Locating a crystal with a specified surface energy among films that contain manganese

The aim is to find, among 10 films that contain manganese, one with a surface energy of 0.954 J/m² within 0.060 J/m². Candidates are calculated one by one using PBEsol in VASP.

Each candidate's mean nearest-neighbour distance has already been calculated. The values are summarised in the table below.

| candidate | crystal structure | film | mean nearest-neighbour distance (Å) |
|---|---|---|---|
| Mn3AuPd2(010) | Cmmm | 6.0 Å | 2.6847 |
| MnAlNi2(110) | Heusler | 6.1 Å | 2.4264 |
| MgMnGe(001) | P4/nmm | 12.9 Å | 2.5563 |
| MnCo2Ge(110) | Heusler | 6.0 Å | 2.3851 |
| Mn2AlAu(110) | Pmmm | 6.7 Å | 2.6412 |
| MnTe(11-20) | wurtzite | 4.4 Å | 2.6585 |
| MnCo(110) | CsCl type | 9.9 Å | 2.3761 |
| MnGaCo2(110) | Heusler | 8.0 Å | 2.3925 |
| SrMnCuAs2(100) | I-4m2 | 4.0 Å | 2.4889 |
| MnPdGe(10-10) | P-62m | 10.2 Å | 2.5342 |

For films that contain manganese, earlier calculations indicate that a lower surface energy mostly accompanies a larger mean nearest-neighbour distance. The candidates are ranked accordingly. We begin with MnAlNi2(110), which gives 2.023 J/m². Too high. The next choice is MgMnGe(001), whose mean nearest-neighbour distance of 2.5563 Å is larger, and it yields 0.913 J/m². The value is close enough to 0.954 J/m², so this is the crystal required.